Finding the wanted mean nearest-neighbour distance among crystals that contain zirconium

The task is to find, among 15 crystals that contain zirconium, a crystal with a mean nearest-neighbour distance of 2.1612 Å, to within 0.0300 Å. Each candidate is calculated separately with PET-OMat-S in UPET.

The mean atomic mass of every candidate is already known and is listed below.

\begin{tabular}{lr}
\hline
candidate & mean atomic mass (u) \\
\hline
ZrHfTiAlN (Pmma) & 71.7 \\
ZrTa2C3 (Cmcm) & 81.5 \\
ZrHf2TiC2N2 (P3m1) & 68.5 \\
Zr2TaC (P6\_3/mmc) & 93.9 \\
Zr3Nb3C4 (P3m1) & 60.0 \\
Zr2S (P6\_3/mmc) & 71.5 \\
ZrHfRuN3 (P2\_1/m) & 68.8 \\
ZrTiB4 (Immm) & 30.4 \\
ZrHfTaNb2N5 (Imm2) & 70.7 \\
ZrWTe8 (P422) & 129.6 \\
ZrMo3N4 (P-3m1) & 54.4 \\
ZrTiO4 (P-42\_1m) & 33.8 \\
Zr3Hf2TiC2N4 (Amm2) & 63.2 \\
Li2ZrWO6 (R3) & 38.5 \\
ZrTaNb2N4 (P4mm) & 64.3 \\
\hline
\end{tabular}

The search is guided by earlier results for crystals that contain zirconium: where the mean atomic mass is higher, the mean nearest-neighbour distance is mostly larger too.

1. For ZrTaNb2N4, the first candidate, the calculation gives 2.2270 Å.
2. The result exceeds the target. We pick a crystal with a lower mean atomic mass, Zr3Nb3C4 at 60.0 u, and obtain 2.2260 Å.
3. Since the value is above the target, the next choice is ZrMo3N4, whose mean atomic mass is lower at 54.4 u. The result is 2.1879 Å.

This crystal is the one that was looked for, and the search ends.